At which biaxial strain in the (001) plane does the strain normal to the plane of CrAgS2 (C2/m) reach -1.52 %, within 0.30 %? Calculations with PBEsol in VASP answer this. Calculations are available only at the following settings: -2.4, -1.2, +1.2 and +2.4 %.

At -2.4 %, the starting point, the result is 2.69 %.
The value so far is too high. Since a crystal that is stretched in a plane usually gets thinner across it, the next setting lies on the side that corrects this, and it is +1.2 %. It gives -1.33 %.
That is within the tolerance, and the search stops here.